At which biaxial strain in the (001) plane does the density of KNbO3 (cubic perovskite) come to 4.554 g/cm³, within 0.008 g/cm³? Calculations with PBEsol in VASP 6.6.1 are used to answer this. Calculations are available only at the following settings: 0, +0.75, +1.5 and +2.25 %.

The first run, at 0 %, gives 4.719 g/cm³.

The next run uses +0.75 % and gives 4.662 g/cm³. This choice follows from the value so far being too high, since stretching a crystal usually lowers its density.

On a straight line through the two latest runs, the target falls at about +2.17 %. At +2.25 %, the nearest setting, the value is 4.550 g/cm³.

That is close enough to 4.554 g/cm³, and no further runs are made. In total three runs were needed.